## Crystals that contain gallium: selection by band gap

The 9 crystals that contain gallium considered here are calculated one at a time with PBEsol in VASP 6.6.1, until one gives a band gap of 1.32 eV within 0.03 eV. The table below lists the mean nearest-neighbour distance for each candidate, taken from earlier calculations.

```
candidate,structure,mean nearest-neighbour distance (Å)
GaInO3,R-3c,1.999
LiGaC,P6_3/mmc,2.193
KNaGa2O4,P1,2.122
Sc2GaInN4,Pmm2,2.192
Al4Ga2SbAs5,P3m1,2.478
Al3Ga2As5,I-4m2,2.457
Al2Ga5As4P3,R3m,2.395
AlGa3TeSeS2,P1,2.371
AlGaCu2S4,I-42m,2.270
```

Earlier results for crystals that contain gallium show that those with a larger mean nearest-neighbour distance mostly have a smaller band gap. This guides the choice of candidate. For Al3Ga2As5, the first candidate, the band gap comes out at 1.10 eV. The result falls short of the target. The next candidate is therefore Al2Ga5As4P3, whose mean nearest-neighbour distance is smaller at 2.395 Å, and it yields 1.01 eV. Contrary to the rule of thumb, Al2Ga5As4P3 lies further from the target, which shows that the mean nearest-neighbour distance is not all that counts. With the result below the target, AlGa3TeSeS2 follows, having a mean nearest-neighbour distance of 2.371 Å, which is smaller. Its result is 1.30 eV. That result is within the tolerance, and this crystal is therefore the one sought.